Let's find the biaxial strain in the (10-10) plane at which the strain normal to the plane of BaAgAs (P6_3/mmc) hits -0.8 %, within 0.2 %. We use VASP 6.6.1 with r2SCAN for each run. Keep in mind that runs are possible only at -3, -1.5, +1.5 and +3 %, and at no other setting.

First we try -1.5 %. The result is 0.8 %. The value so far is too high. We know that a crystal that is stretched in a plane usually gets thinner across it, so the next setting should be on the side this points to. That is +1.5 %, and it gives -0.8 %. Close enough, so no further runs are needed.